Our task is to find the strain along [001] under uniaxial stress at which Ga2B3P5 (Imm2) has a mean nearest-neighbour distance of 2.0460 Å, within 0.0009 Å. Calculations with PBEsol, run in VASP 6.6.1, will answer it. The choice is restricted to -2.4, -1.2, 0, +1.2 and +2.4 %, since these are the only settings at which a run can be made.

The first run, at 0 %, gives 2.0507 Å. So far the value is too high. Physics gives a clear hint here: stretching a crystal usually moves its atoms apart. Following that hint, we move to -1.2 % and obtain 2.0460 Å. This is within the tolerance, and the search ends here after two runs.